Using PBEsol in Quantum ESPRESSO, I search for the share of Be replaced by Zn at which the lattice parameter c of BeF2 (P6_222) equals 6.5901 Å, within 0.0600 Å. The settings at which I am able to carry out runs are 0, 33.3, 66.7 and 100 %.

I begin at 66.7 %, which gives 6.1663 Å.

That is too low, and a single run does not tell me which way to go, so I make a second run at 0 %. It gives 5.3551 Å.

The last step went the wrong way, so I try 100 %, on the other side. It gives 6.5672 Å.

The result is close enough to the target, so I end the search after three runs.